We want to find the pressure at which LaIrGe3 (I4mm) has a mean nearest-neighbour distance of 2.594 Å, give or take 0.002 Å. To get there, we run PBE in CP2K. The runs are limited to 0, 2, 4 and 6 GPa, with nothing in between.

At 0 GPa, the result is 2.618 Å. We know that pressure usually brings the atoms closer together. With the current value too high, the sensible next step is 4 GPa, and that gives 2.595 Å. So we're within the tolerance, and that ends the search.